Worked example: which of the crystals that contain caesium has the wanted band gap

Our target is a band gap of 1.240 eV, with a tolerance of 0.080 eV. The candidates are 8 crystals that contain caesium. We compute their band gaps one by one with PBE+D3(BJ) in CP2K 2026.2. All crystal structures had been optimized with PBEsol before the calculations.

For all candidates, the mean atomic mass is known in advance. The values are as follows.

| candidate | mean atomic mass (u) |
|---|---|
| Cs4MgAs2Cl12 (R-3m) | 59.5 |
| Cs3LaLu2S6 (C2/m) | 90.0 |
| CsBr2Cl (P4/mmm) | 82.0 |
| CsLaS2 (R-3m) | 84.0 |
| CsSeCN (Pnma) | 59.5 |
| Cs2SiP2 (Ibam) | 71.2 |
| Cs2LiInI6 (P4/mmm) | 114.9 |
| Cs2SiAsP (Ima2) | 80.0 |

We can use a trend found in earlier results for crystals that contain caesium. In these crystals, the band gap is mostly smaller where the mean atomic mass is higher. That guides our choice.

We start with Cs2SiAsP. The calculation gives 1.127 eV. The last result lies below the target. We pick Cs2SiP2, since its mean atomic mass of 71.2 u is lower. Its result is 1.236 eV. This is within the tolerance. So this crystal is the one we were looking for.